## Selection of a crystal with a given maximum zone-centre phonon frequency without LO shift from crystals that contain arsenic

This page records a search among 13 crystals that contain arsenic for a maximum zone-centre phonon frequency without LO shift of 419.80 cm⁻¹, within 10.00 cm⁻¹. Each candidate is calculated in turn with PBE+D3 in SIESTA 5.4.2.

The mean nearest-neighbour distance of each candidate, known from earlier calculations, is listed in the table below.

```
candidate           mean nearest-neighbour distance (Å)
MgZnAsF (P-6m2)                                    2.38
GaAs (zinc blende)                                 2.49
Ga2AsP (P3m1)                                      2.42
GaIn4As2P3 (R3m)                                   2.56
AlGaSbAs (P3m1)                                    2.54
Al2InAsP2 (I-4m2)                                  2.44
Mg3AsP (Pmm2)                                      2.62
Li4AsH (I4_1/a)                                    1.94
Al2AsP (R3m)                                       2.41
Al2GaAsP2 (I-4m2)                                  2.40
In5AsP4 (I-4)                                      2.58
Al2BAsP2 (I-4m2)                                   2.25
CaCd2As2 (P-3m1)                                   2.77
```

The candidates were chosen with the help of a trend seen in earlier results for crystals that contain arsenic: where the mean nearest-neighbour distance is larger, the maximum zone-centre phonon frequency without LO shift is mostly lower. The first candidate is Al2GaAsP2, for which 439.36 cm⁻¹ is obtained. Since the value is too high, a larger mean nearest-neighbour distance is looked for. Ga2AsP (2.42 Å) is chosen and gives 351.10 cm⁻¹. Since the value is too low, a smaller mean nearest-neighbour distance is looked for. Al2AsP (2.41 Å) is chosen and gives 421.57 cm⁻¹. The target of 419.80 cm⁻¹ is met within the tolerance, so this crystal is the one that was looked for.